## Step by step: setting the density of Lu2S3 (Pnma) with the strain along [001] under uniaxial stress

Here we search for the strain along [001] under uniaxial stress that gives Lu2S3 (Pnma) a density of 7.61 g/cm³, to within 0.01 g/cm³. The calculations are done with PBEsol, using GPAW 26.7.0. We cannot choose any setting we like here. The only ones we can run are -2, -1, 0, +1 and +2 %.

We begin at 0 %. This first run gives 7.57 g/cm³. At this point the result is too low. Here a basic fact helps us: stretching a crystal usually lowers its density. Following it, we choose -1 % for the next run and obtain 7.61 g/cm³. We have reached 7.61 g/cm³ within the tolerance, and the search ends here.